Which of 10 point defects in crystals that contain antimony has a substitution energy of 0.533 eV, within 0.040 eV? The substitution energy is calculated with PBE in GPAW, one candidate at a time. The table below lists the candidates together with their distance to the site's neighbours, as obtained in earlier calculations.

| candidate | crystal structure | defect | mean distance to neighbours (Å) |
|---|---|---|---|
| Ga3Sb2As | P3m1 | Te-doped, cell of 24 atoms | 2.803 |
| Al4GaSbAs4 | R3m | Te-doped, cell of 30 atoms | 2.749 |
| BiSbTe2Se | – | I-doped, sheet, cell of 20 atoms | 3.319 |
| SrZn2Sb2 | P-3m1 | Au-doped, cell of 30 atoms | 2.886 |
| AlGa4InSb6 | P3m1 | Cd-doped, cell of 36 atoms | 2.801 |
| Al3SbAs2 | I-4m2 | Ge-doped, cell of 30 atoms | 2.486 |
| Al4SbAsP2 | R3m | Se-doped, cell of 32 atoms | 2.570 |
| Sb2AsPO10 | C2 | Bi-doped, cell of 28 atoms | 2.128 |
| Ga3SbAs2 | I-4m2 | Zn-doped, cell of 30 atoms | 2.494 |
| GaInSb2 | R3m | Hg-doped, cell of 28 atoms | 2.801 |

The choice of candidates is guided by a trend seen in earlier results for point defects in crystals that contain antimony, in which a larger distance to the site's neighbours is mostly accompanied by a lower substitution energy.

The search starts with I-doped BiSbTe2Se, which gives 0.186 eV.

The last result lies below the target, which points to a crystal with a smaller distance to the site's neighbours. Au-doped SrZn2Sb2, at 2.886 Å, produces 0.141 eV.

The result for Au-doped SrZn2Sb2 moved away from the target, against the rule of thumb, so the distance to the site's neighbours is evidently not all that counts. The search continues. Since the value is too low, the next candidate should have a smaller distance to the site's neighbours. Te-doped Al4GaSbAs4, with 2.749 Å, gives 1.005 eV.

The target should lie near a distance to the site's neighbours of 2.824 Å, by a straight line through the last two results. Te-doped Ga3Sb2As has 2.803 Å, the nearest value left. The calculation gives 0.082 eV.

With the value below the target, Cd-doped AlGa4InSb6 is chosen for its smaller distance to the site's neighbours of 2.801 Å. Its result is 0.515 eV.

This crystal is therefore the one sought, and the search ends here.